We search among 11 crystals that contain carbon for one with a band gap of 2.410 eV within 0.200 eV, computing one candidate after the other with PBE0@PBE in GPAW. The structures come from a prior relaxation with PBEsol.

The mean atomic mass is known beforehand for every candidate, as the table shows.

| candidate | structure | mean atomic mass (u) |
|---|---|---|
| CaSbCN | R3m | 47.0 |
| SnC5N8 | I-4 | 20.8 |
| SiCO4 | Cc | 17.3 |
| HfSiC2 | P6_3mc | 57.6 |
| SiC5N8 | I-4 | 14.3 |
| CaPbC2O6 | R-3 | 36.7 |
| Si5PbC6 | P3m1 | 35.0 |
| Si5CN8 | I-4 | 18.9 |
| Si3SnC4 | P-43m | 31.4 |
| Si5SnC6 | Pm | 27.6 |
| Si5GeC6 | P31m | 23.8 |

Earlier results on crystals that contain carbon guide the search. In that group, crystals whose mean atomic mass is higher mostly have a smaller band gap.

1. A first calculation for Si5CN8 yields 4.353 eV.
2. The value lies above the target, so the next candidate has a higher mean atomic mass: Si3SnC4 at 31.4 u, giving 3.155 eV.
3. A straight line through the last two results places the target at a mean atomic mass of about 39.2 u. Among the remaining candidates, CaPbC2O6 comes nearest, with 36.7 u, and gives 6.485 eV.
4. Contrary to the rule, CaPbC2O6 lands further from the target, so other factors besides the mean atomic mass matter. We continue. Since the value is too high, we choose HfSiC2, with a higher mean atomic mass of 57.6 u, and obtain 2.490 eV.

With this the target 2.410 eV is reached, and this crystal is our answer. The search uses four runs.